This search looks for the biaxial strain in its plane that brings the minimum direct gap of WSeS (single layer) to 1.648 eV within 0.010 eV, using VASP with PBEsol. Only the following settings are available for runs: -1, -0.5, 0, +0.5 and +1 %.

At 0 %, the first calculation comes out at 1.706 eV.

That is too high, and one run does not tell us which way to go, so we try -1 % next. It gives 1.728 eV.

That moved away from the target. We go the other way, to +0.5 %, and get 1.667 eV.

Drawing a straight line through the last two points puts the target near +0.97 %. We run at +1 %, the closest setting we can use, and get 1.618 eV.

This search finishes without a setting inside the tolerance. The target of 1.648 eV sits between the results of the neighbouring settings +0.5 % and +1 %. The better of the two is +0.5 %, giving 1.667 eV, and a straight line between them meets the target at roughly +0.69 %.

All runs are summarised in the following table, kept in the order in which they ran.

```
strain (%),minimum direct gap (eV)
0,1.706
-1,1.728
0.5,1.667
1,1.618
```